Runs in Quantum ESPRESSO with PBEsol are used to find the pressure at which the shear modulus of Mg2Si (antifluorite) comes to 55.2 GPa, to within 0.4 GPa. Runs are possible only at 0, 2, 4 and 6 GPa.

Starting at 4 GPa, the value comes out at 52.5 GPa. Too low. The direction is not yet known, so a second run is made at 0 GPa. It gives 46.7 GPa. A straight line through the last two runs reaches the target at about 5.9 GPa. The nearest available setting, 6 GPa, gives 55.0 GPa. That meets the target of 55.2 GPa within the tolerance, so no further runs are needed.

The runs so far, listed in the order in which they were carried out.

```
pressure (GPa)	shear modulus (GPa)
4	52.5
0	46.7
6	55.0
```